# Finding a given maximum zone-centre phonon frequency without LO shift among crystals that contain carbon

This entry searches 14 crystals that contain carbon for one whose maximum zone-centre phonon frequency without LO shift is 759.25 cm⁻¹ to within 10.00 cm⁻¹. Candidates are calculated one after another with PBEsol, using GPAW.

The table below lists the mean nearest-neighbour distance for each candidate, taken from earlier calculations.

```
candidate      structure  mean nearest-neighbour distance (Å)
ScZnAlC2           P-4m2                               2.1970
Mg2C        antifluorite                               2.3479
Ti3MoC4           I4/mmm                               2.1389
WMoC                P3m1                               2.1050
ScGaCdC2           P-4m2                               2.3099
Mg4GeC            P4/mmm                               2.5158
SiPbC2               R3m                               1.9704
Re3SnC             Pm-3m                               2.2284
ZrGeC2              P3m1                               2.0336
Si4Ge2SnC3          P3m1                               2.0135
HfMoCN              P3m1                               2.1988
Ta2NbC3            P-3m1                               2.2163
TiAlMo2C2       P6_3/mmc                               2.2182
Mn3AlC             Pm-3m                               2.0401
```

Earlier results for crystals that contain carbon show that those with a larger mean nearest-neighbour distance mostly have a lower maximum zone-centre phonon frequency without LO shift, and this guides the choice of candidates.

The search opens with Ti3MoC4, for which the result is 660.09 cm⁻¹. To bring the result up, a crystal with a smaller mean nearest-neighbour distance is needed, and Mn3AlC, with a mean nearest-neighbour distance of 2.0401 Å, gives 763.23 cm⁻¹. This result lies within the tolerance, and the crystal is the one sought.